Here the pressure is varied until the density of Re (hcp) comes to 21.289 g/cm³, allowing 0.030 g/cm³ either way. Each run is an r2SCAN calculation in the unnamed plane-wave code. Runs can be set up at 0, 2.5, 5, 7.5 and 10 GPa, but not at any setting other than these.

The first run, at 7.5 GPa, gives 21.430 g/cm³. Here it helps to recall that pressure raises the density. The value is currently too high, so the next run uses 2.5 GPa and gives 21.171 g/cm³. Drawing a straight line through the last two points puts the target near 4.8 GPa. I used 5 GPa, the closest available setting, and got 21.302 g/cm³. This result is close enough to 21.289 g/cm³, and the search ends after three runs.